## Finding the pressure that gives Si2GeSn3N8 (Cm) a target electronic permittivity

This workflow looks for the pressure that brings the electronic permittivity of Si2GeSn3N8 (Cm) to 6.238, with a tolerance of 0.010. The calculations use r2SCAN in the unnamed plane-wave code. No run can be made at settings other than 0, 2.5, 5 and 10 GPa.

The starting point is 0 GPa, and the result there is 6.340. The first run used the setting at one end of the available range, and its result was too high. Only settings on one side of it remain, so the next run uses 5 GPa, which gives 6.197. From the last two runs, a linear estimate puts the target at about 3.6 GPa. The run is made at 2.5 GPa, the nearest available setting, and gives 6.265. The target of 6.238 lies between the results for 2.5 GPa and 5 GPa, which are neighbouring settings, but neither result is within the tolerance. The closest is 2.5 GPa, with 6.265. A straight line between the two results reaches the target at about 3.5 GPa.

All of the runs from the steps above are collected here in the order they were carried out.

```
pressure (GPa)  electronic relative permittivity
0                                          6.340
5                                          6.197
2.5                                        6.265
```